At which thickness of a film with (111) faces does the work function of ScAl3 (Cu3Au type) reach 4.396 eV, within 0.005 eV? r2SCAN calculations in VASP 6.6.1 answer this. A relaxation with PBEsol provides the crystal structures used here. Only 7.1, 9.4, 11.8 and 14.1 Å are available as settings for the runs.

The first run, at 9.4 Å, gives 4.361 eV.

Since the value is too low and the direction unknown, we add a run at 11.8 Å. It returns 4.362 eV.

Still short of the target, we step further to 14.1 Å, which returns 4.393 eV.

That is close enough to the target 4.396 eV, and the search ends. It takes three runs in total.